At which pressure does the lattice parameter a of HfAu2 (I4/mmm) equal 3.549 Å, within 0.003 Å? Calculations with r2SCAN in VASP 6.6.1 settle it. The search is limited to 0, 2, 4 and 8 GPa. Runs cannot be made at any other setting.

At 4 GPa, the first calculation gives 3.519 Å. The value so far is too low. It is known that pressure usually shortens the lattice parameters. The next setting is therefore 2 GPa. It gives 3.534 Å. A linear estimate from the last two runs points to about 0.0 GPa. The closest setting that can be used is 0 GPa. The result there is 3.549 Å. With 3.549 Å at 0 GPa, the target of 3.549 Å is reached. That took three runs.

Below is the full list of runs. The rows follow the order of the calculations.

```
pressure (GPa)  a (Å)
4               3.519
2               3.534
0               3.549
```